### Among crystals of two elements: finding a crystal with a given minimum direct gap

Among 10 crystals of two elements, we looked for one with a minimum direct gap of 2.945 eV, within 0.200 eV. The minimum direct gap was calculated with rSCAN in Quantum ESPRESSO 7.5, candidate by candidate. The geometries came from an earlier relaxation with PBE. For each candidate, the mean atomic mass was known in advance. The table gives it.

```
candidate,structure,mean atomic mass (u)
SiO2,Pna2_1,20.0
WO3,ReO3 type,58.0
SiO2,P6_322,20.0
SrC2,C2/c,37.2
CuCl,wurtzite,49.5
La2O3,P6/mmm,65.2
TiO2,P4_2/nmc,26.6
Ta2O5,I4/mmm,63.1
SiO2,fluorite,20.0
SiO2,P6_222,20.0
```

The choice followed earlier results for crystals of two elements. In these, the minimum direct gap was mostly smaller where the mean atomic mass was higher. CuCl was calculated first. The minimum direct gap was 1.033 eV. Too low. The next candidate needed a lower mean atomic mass. SrC2 had 37.2 u and gave 3.015 eV. The crystal matched the target. We stopped here.